## Tuning the density of TiGeO4 (Cmmm) by pressure

Target: a density of 5.114 g/cm³ within 0.009 g/cm³ for TiGeO4 (Cmmm). Variable: pressure. Calculations: PBE, CP2K 2026.2. The admissible settings are 0, 2.5, 5 and 7.5 GPa, and no others.

At 0 GPa, the first run gives 4.936 g/cm³. The value so far is too low. Since pressure raises the density, the next setting is 5 GPa, on the side this indicates. It gives 5.059 g/cm³. By a straight line through the last two points, the target lies at about 7.2 GPa. Next run at 7.5 GPa, the nearest possible setting, gives 5.116 g/cm³. That meets the target of 5.114 g/cm³ within the tolerance, so no further run is needed.